**Matching a target change in volume per atom within a set of tellurium-doped crystals**

This section searches 14 tellurium-doped crystals for a change in volume per atom of 1.163 % within 0.090 %. Each candidate is calculated in turn with r2SCAN in the unnamed plane-wave code. The following table shows the distance to the site's neighbours of each candidate, taken from earlier calculations.

\begin{tabular}{lrrr}
\hline
candidate & crystal structure & defect & mean distance to neighbours (Å) \\
\hline
CdGeAs2 & I-42d & Te-doped, cell of 32 atoms & 2.791 \\
RbSn2AsBr2 & P-6m2 & Te-doped, cell of 24 atoms & 3.367 \\
In3SbAs2 & Pm & Te-doped, cell of 24 atoms & 2.920 \\
MgCdSi2As4 & I-4 & Te-doped, cell of 40 atoms & 2.749 \\
MgCd5S6 & P3m1 & Te-doped, cell of 36 atoms & 2.779 \\
SnS2 & Fd-3m & Te-doped, cell of 48 atoms & 2.861 \\
CuAgBr2 & P-4m2 & Te-doped, cell of 32 atoms & 2.554 \\
Cu2GeS3 & Imm2 & Te-doped, cell of 30 atoms & 2.582 \\
V5S4 & I4/m & Te-doped, cell of 27 atoms & 2.641 \\
ZnS & P6\_3mc & Te-doped, cell of 32 atoms & 2.543 \\
YAlAsP & Pmm2 & Te-doped, cell of 32 atoms & 2.883 \\
BiFeO3 & R3c & Te-doped, cell of 40 atoms & 2.148 \\
AlGa5As3P3 & Pm & Te-doped, cell of 24 atoms & 2.676 \\
Ga2PN & P3m1 & Te-doped, cell of 36 atoms & 2.543 \\
\hline
\end{tabular}

Earlier results for tellurium-doped crystals show that those with a larger distance to the site's neighbours mostly have a smaller change in volume per atom. This guides the choice of candidates. The search starts at Te-doped CdGeAs2, whose change in volume per atom is 2.598 %. The value exceeds the target, so we move to Te-doped In3SbAs2, whose distance to the site's neighbours of 2.920 Å is larger. It gives 1.423 %. We continue with Te-doped RbSn2AsBr2, whose distance to the site's neighbours is larger at 3.367 Å, because the last result is too high. This yields 0.326 %. None of the untried candidates has a distance to the site's neighbours between 2.920 Å and 3.367 Å, the range in which the results so far and the search rule place the wanted crystal. The search therefore ends after three runs without finding it. The closest value belongs to Te-doped In3SbAs2, at 1.423 %.